We search 16 crystals that contain tungsten for a crystal with a maximum zone-centre phonon frequency without LO shift of 271.46 cm⁻¹, accepting deviations up to 30.00 cm⁻¹. Each candidate is calculated separately with PET-OMat-S in UPET. The table below gives the known mean atomic mass of all candidates.

```
candidate    structure  mean atomic mass (u)
Cr7WN8            P3m1                 41.24
W2SiGeO8         P-4m2                 49.70
Al5RhWMo        P4/mmm                 64.70
WMo3N4            P2/m                 65.96
W3MoO12           I4mm                 52.47
TiWO5             Pmm2                 44.53
Pt2WMo5          P-4m2                131.72
RbSrLaWO6        F-43m                 59.18
VWC2              P3m1                 64.70
MnWSb2           P-3m1                120.57
HfW2       cubic Laves                182.06
NbW2Si6           C222                 69.90
RuWN            P4/nmm                 99.64
TiWSiC3           P3m1                 49.30
NiW2          fluorite                142.12
HfNbWC3           P3m1                 81.88
```

Among crystals that contain tungsten, a higher mean atomic mass has in earlier results mostly gone together with a lower maximum zone-centre phonon frequency without LO shift. The search uses this to decide which candidate to try.

The calculation for NbW2Si6, the first candidate, yields 417.27 cm⁻¹.

Since the result lies above the target, we turn to a crystal with a higher mean atomic mass, namely RuWN at 99.64 u. It gives 680.59 cm⁻¹.

The result for RuWN moved away from the target, contrary to the rule of thumb, so the mean atomic mass is evidently not the only factor. The search continues nonetheless. Because the last result is too high, we move to NiW2, whose mean atomic mass of 142.12 u is higher. The calculation yields 198.90 cm⁻¹.

From the last two results on a straight line, the target lies at about 135.72 u in mean atomic mass. The run on Pt2WMo5 (131.72 u) gives 252.24 cm⁻¹.

This lies within the tolerance around the target of 271.46 cm⁻¹, so this crystal is the one sought, found after four runs.